# Finding the pressure that gives ZrSiO4 (R-3m) a chosen minimum direct gap

The aim here is to find the pressure that gives ZrSiO4 (R-3m) a minimum direct gap of 5.316 eV, within 0.010 eV. All runs use HSE06@PBE, in GPAW. Before these calculations, the structures were relaxed with PBE. The available runs are limited to 0, 2, 4 and 6 GPa.

The search starts at 2 GPa. This gives 5.409 eV. This is too high. One run does not show which way to go. So a second run is made at 6 GPa. It gives 5.230 eV. A straight line through the last two runs reaches the target at about 4.1 GPa. The nearest setting available is 4 GPa. It gives 5.321 eV. This is within the tolerance. The search ends here.

All runs described above are collected in the following table. They appear in the order of calculation.

| pressure (GPa) | minimum direct gap (eV) |
|---|---|
| 2 | 5.409 |
| 6 | 5.230 |
| 4 | 5.321 |